The question is at which shear strain between [001] and [110] the minimum direct gap of Pb2SeS (P4/mmm) reaches 0.427 eV, to within 0.007 eV. Calculations with the unnamed plane-wave code at the r2SCAN+rVV10 level are used to answer it. Calculations are, however, available only at 0, +1.5, +3 and +4.5 %, so the answer must be drawn from these settings alone.

At 0 %, the calculation yields 0.448 eV. At the extreme setting tried first, the value came out too high. This leaves only the settings on one side of it, and of these +3 % is the next to be tried, yielding 0.371 eV. A linear estimate from the last two points places the target near +0.8 %, so the next run is at +1.5 %, the closest setting available. It gives 0.425 eV. With the target met to within the tolerance, nothing further is required.